LaBiO4 (C2/c): locating a target minimum direct gap as a function of thickness of a film with (001) faces

This search addresses the thickness of a film with (001) faces at which LaBiO4 (C2/c) attains a minimum direct gap of 0.67 eV (tolerance 0.03 eV), using the unnamed plane-wave code at the PBEsol level. No settings other than 4.1, 6.2, 8.3 and 10.3 Å were available for the calculations.

The first run, at 6.2 Å, gives 0.92 eV.

The result is too high. Since a single run does not indicate which direction to take, a further calculation at 10.3 Å is made, yielding 0.68 eV.

The tolerance is therefore satisfied, and the search was completed after two runs.